Picking out a crystal of wanted effective hole mass from crystals that contain molybdenum

Target: an effective hole mass of 2.82 mₑ, within 0.06 mₑ, from a pool of 9 crystals that contain molybdenum. Each run covers one candidate, using PBEsol in Quantum ESPRESSO 7.5.

Earlier calculations give the band gap of each candidate, listed below.

| candidate | structure | band gap (eV) |
|---|---|---|
| MgMoN2 | P6_3/mmc | 0.7 |
| CsLaMoO5 | P4/nmm | 3.1 |
| Li2MoSnO6 | R3 | 2.2 |
| K2MoO4 | spinel | 4.6 |
| In6MoO12 | R-3 | 2.1 |
| CrMoO6 | Amm2 | 1.5 |
| Li12WMoN8 | P-4m2 | 2.9 |
| BaWMoPbO8 | I-4 | 3.4 |
| Mn2MoSiO7 | Cm | 0.5 |

For crystals that contain molybdenum, earlier results mostly pair a larger band gap with a larger effective hole mass. Candidates are picked with this in mind. The first candidate is Li2MoSnO6, with an effective hole mass of 1.70 mₑ. The value lies below the target. Next is Li12WMoN8, whose band gap of 2.9 eV is larger, and it gives 1.41 mₑ. This run on Li12WMoN8 went the wrong way, showing that band gap is not the only factor. We continue the search. With the result too low, we turn to BaWMoPbO8, which has a larger band gap (3.4 eV). Result: 2.84 mₑ. Here the search ends, since this is the crystal that was looked for.